Calculations with AM05, run in SIESTA 5.4.2, are used to find the pressure that brings the density of ZrTi4N5 (Immm) to 5.960 g/cm³, allowing 0.006 g/cm³ either way. Any answer has to come from a short list, since runs are available at 0, 1.5, 3 and 6 GPa and nowhere in between.

At 0 GPa, the starting point, the result is 5.932 g/cm³. Because pressure raises the density, a value that is too low points towards 3 GPa. Running that setting yields 5.992 g/cm³. Drawing a straight line through the two most recent results puts the target near 1.4 GPa. We run at 1.5 GPa, the closest setting on offer, and get 5.962 g/cm³. The result is within the tolerance, so the search finishes after three runs.